Among 13 crystals of three elements, we seek one whose electronic permittivity is 9.8, to within 0.3. Each candidate is calculated in turn with PBE, using VASP 6.6.1. The geometries were not optimized anew: they had been relaxed beforehand with PBEsol. The table below lists the band gap of the candidates, as obtained in earlier calculations.

| candidate | structure | band gap (eV) |
|---|---|---|
| GeSiC2 | P3m1 | 2.31 |
| Al3InN4 | P3m1 | 1.42 |
| BaSrF4 | P4/nmm | 6.82 |
| Sc2AlN3 | P-3m1 | 0.36 |
| SiSnC2 | P3m1 | 1.65 |
| MgSiN2 | Pna2_1 | 4.12 |
| Sc2GaN3 | P-3m1 | 0.78 |
| Rb2SnCl6 | Fm-3m | 2.51 |
| Sc2InN3 | P-3m1 | 1.02 |
| Ca2NCl | R-3m | 2.32 |
| Ge2SiN4 | R3m | 2.04 |
| Si3SnC4 | P3m1 | 1.05 |
| ScInN2 | R-3m | 1.89 |

Since earlier results for crystals of three elements show that a larger band gap mostly accompanies a lower electronic permittivity, we let the band gap guide the choice.

For GeSiC2, the first candidate, the electronic permittivity is found to be 7.4.

Since the value is too low, the next candidate should have a smaller band gap. We choose Sc2GaN3 (0.78 eV), which gives 9.6.

This meets the requirement, and the search is complete after two runs.